Searching crystals of three elements for a target estimated Vickers hardness

This search targets an estimated Vickers hardness of 11.1 GPa (within 0.1 GPa) among 13 crystals of three elements. I calculate candidates one by one with PET-MAD-S 1.6+D3(BJ) in UPET 0.3.1.

From earlier calculations, I have the following values of formation energy for the candidates.

| candidate | structure | formation energy (eV/atom) |
|---|---|---|
| GaIn5P6 | P-4m2 | -0.373 |
| In3As2P | P3m1 | -0.360 |
| Ga2In3Sb5 | Cm | -0.197 |
| AlGa4P5 | R3m | -0.560 |
| Al4BSb5 | Imm2 | -0.035 |
| In3As2P | I-4m2 | -0.361 |
| In5As3P2 | Imm2 | -0.363 |
| Ga3In2As5 | C2 | -0.402 |
| Ga2InSb3 | P3m1 | -0.181 |
| Al2PN | Pmc2_1 | -0.978 |
| Al2SbAs | P-4m2 | -0.376 |
| AlGa4Sb5 | R3m | -0.217 |
| Al4AsP3 | Pm | -0.677 |

I guide the selection by a trend seen in earlier results for crystals of three elements: a higher formation energy mostly comes with a lower estimated Vickers hardness.

1. I start with In3As2P (P3m1), whose estimated Vickers hardness comes out as 3.8 GPa.
2. The value lies below the target, so I select Al2PN, with a lower formation energy of -0.978 eV/atom. I find 11.1 GPa.

I therefore take this crystal as the one I was looking for, since its result meets the target within the tolerance. In total I made two runs.